The aim is to find which of 13 films that contain zinc has an ionisation energy of 5.96 eV, within 0.04 eV. The ionisation energy is calculated for one candidate at a time with HSE06 in the unnamed code.

From earlier calculations, the band gap of each candidate is known. The values are given in the following table.

| candidate | crystal structure | film | band gap (eV) |
|---|---|---|---|
| MgZn2Hg2Te5(100) | I-4m2 | 4.5 Å | 2.24 |
| ZnInAsSe(11-20) | R3m | 12.5 Å | 1.74 |
| ZnAlNO(100) | Pca2_1 | 13.7 Å | 3.01 |
| Mg2Zn3TeSe4(11-20) | R3m | 6.2 Å | 3.05 |
| Zn4CdTeSe4(100) | Imm2 | 8.2 Å | 2.43 |
| Y2ZnNiO6(11-20) | R-3 | 8.1 Å | 1.96 |
| ZnP2(100) | Pna2_1 | 18.4 Å | 2.14 |
| TaZn2N3(100) | Cmc2_1 | 9.7 Å | 3.48 |
| Zn4BeTe2Se3(100) | Imm2 | 6.1 Å | 2.23 |
| ZnCd4Te4Se(100) | I-4m2 | 6.7 Å | 2.06 |
| Zn2BeTeSe2(11-20) | P3m1 | 4.0 Å | 3.62 |
| MgZn2N2(10-11) | P-3m1 | 7.7 Å | 1.44 |
| ZnSe(11-20) | R3m | 8.0 Å | 3.02 |

The choice was guided by earlier results for films that contain zinc, in which a larger band gap mostly comes with a higher ionisation energy. ZnP2(100) is calculated first. Its ionisation energy is 5.38 eV. The result is too low, so a crystal with a larger band gap is chosen next: ZnAlNO(100), with 3.01 eV. It gives 6.17 eV. Because the result is too high, Zn4CdTeSe4(100) is calculated next, as its band gap of 2.43 eV is smaller. It gives 5.98 eV. This is the crystal being searched for, and the search ends after three runs.